Among 8 crystals of space group C2/m that contain selenium, we looked for one with a density of 8.2 g/cm³, within 0.1 g/cm³. The density was calculated with rev-vdW-DF2 in VASP 6.6.1, candidate by candidate.

For each candidate, the mean atomic mass was known in advance. The table gives it.

```
candidate  mean atomic mass (u)
Sn2H2Se                   63.68
GaSe                      74.35
AlSe                      52.98
SnPSe3                    77.32
InSe                      96.90
TiPt3Se8                 105.41
Pb2TeSe                  155.24
MoTeSe                   100.84
```

The choice followed earlier results for crystals of space group C2/m that contain selenium. In these, the density was mostly higher where the mean atomic mass was higher.

1. MoTeSe was calculated first. The density was 7.3 g/cm³.
2. Below the target. A crystal with a higher mean atomic mass was needed. We took TiPt3Se8 (105.41 u), which gave 8.2 g/cm³.

This crystal met the target of 8.2 g/cm³. The search ended.